### Finding the biaxial strain in the (001) plane that gives Sc2InN3 (C2/m) a chosen minimum direct gap

For Sc2InN3 (C2/m), I searched for the biaxial strain in the (001) plane that gives a minimum direct gap of 0.922 eV within 0.008 eV, using calculations with LDA in GPAW. My calculations are limited to the settings -2.4, -1.6, -0.8 and 0 %.

I started at 0 % and got 0.973 eV. I began with the extreme setting, but the value it gave was too high. All remaining settings lay on one side of it. With −0.8 % I obtained 0.924 eV. That is close enough to the target of 0.922 eV, and the search ended after two runs.